This search looks among 12 crystals that contain germanium for an effective electron mass of 0.221 mₑ, within 0.020 mₑ, calculating one candidate at a time with r2SCAN in VASP 6.6.1. PBE was used beforehand to relax the crystal structures.

Earlier calculations give the minimum direct gap for each candidate, as listed below.

| candidate | structure | minimum direct gap (eV) |
|---|---|---|
| Si2Ge3SnN8 | Pm | 2.56 |
| Ge2SnTe2Se | P3m1 | 0.66 |
| HfSi4Ge6Sn | C222 | 0.46 |
| CaMoGeO6 | P312 | 2.43 |
| ZrHfTiGeO8 | I-4 | 3.87 |
| Si14GeSn | Amm2 | 0.83 |
| GeSnTeS | Cm | 0.57 |
| GeSnO3 | Amm2 | 2.73 |
| MgGeO3 | Cm | 0.65 |
| SiGeO4 | P-6m2 | 4.68 |
| SiGe7Sn2C10 | C2 | 1.72 |
| Si2GeSnO8 | P2/m | 2.85 |

Guiding the choice here is a trend from earlier results for crystals that contain germanium, in which a larger minimum direct gap mostly comes with a larger effective electron mass.

For the first candidate, Ge2SnTe2Se, the result is 0.249 mₑ. GeSnTeS follows, as its minimum direct gap of 0.57 eV is smaller and the last result was too high. The result is 0.209 mₑ. This matches the target of 0.221 mₑ within the tolerance, and after two runs the crystal sought has been found.